## Determination of the biaxial strain in the (010) plane required for a target strain normal to the plane in Nd2Zn3Tl3 (Pmmm)

The strain normal to the plane of Nd2Zn3Tl3 (Pmmm) was calculated with VASP at the PBE level for several values of the biaxial strain in the (010) plane, until a value of -1.01 % was reached within 0.20 %. The available settings are restricted to -1.6, -0.8, +0.8 and +1.6 %.

The search was started at +1.6 %, where -2.12 % was found. The value obtained so far was too low. Since a crystal that is stretched in a plane usually gets thinner across it, the search moved to +0.8 %, which gave -0.92 %. With this value, the target is reproduced within the tolerance, and the search was terminated.